Tuning the maximum atomic spin moment of Sr2VFeO6 (P4/mmm) by pressure

We ask at which pressure the maximum atomic spin moment of Sr2VFeO6 (P4/mmm) reaches 2.638 μB, within 0.020 μB, and answer with PBEsol calculations in SIESTA 5.4.2. Runs are available at 0, 4, 8 and 16 GPa and at no other setting.

The search begins at 0 GPa, which gives 2.771 μB.
The opening run at the edge of the range returns a value above the target. That leaves settings on one side only, and 8 GPa comes next, with a result of 2.588 μB.
From the last two runs, a linear estimate puts the target at about 5.8 GPa. The run at 4 GPa, the nearest available setting, returns 2.670 μB.
Between 4 GPa and 8 GPa, two adjacent settings, the result passes through 2.638 μB. Neither setting comes within the tolerance, and the search ends here. 4 GPa lies closest with 2.670 μB. A straight line through both results meets the target at about 5.6 GPa.